To find the strain along [0001] under uniaxial stress that brings the density of ZnBeTeSe (R3m) to 4.92 g/cm³ within 0.01 g/cm³, a series of MACE-MPA-0 calculations was run in MACE. Calculations are, however, available only at 0, +1, +2 and +3 %, so the answer must be drawn from these settings alone.

A first calculation at +2 % produces 4.96 g/cm³. +3 % is the setting taken next. The reasoning is straightforward: the value is at present too high, and stretching a crystal usually lowers its density. At +3 % the calculation gives 4.92 g/cm³. This falls within the tolerance, and the search concludes after two runs.